How the biaxial strain in the (10-10) plane can be chosen to give Si3Ge3N8 (R3) a required band gap

Here the aim is to adjust the biaxial strain in the (10-10) plane until the band gap of Si3Ge3N8 (R3) comes within 0.030 eV of 2.293 eV. Each run is a calculation with PBE in VASP 6.6.1. The available settings are limited to -1.2, 0, +1.2 and +2.4 %, and the answer must be sought among these.

To begin with, we try 0 %, and the result is 2.839 eV. Because the value is too high and one run gives no sense of direction, we make a second run, at +1.2 %. This gives 2.585 eV. Assuming a straight line through the two most recent points, we expect the target at about +2.6 %. The run at +2.4 %, the nearest available setting, gives 2.294 eV. With this result the target is met within the tolerance. In total the search required three runs.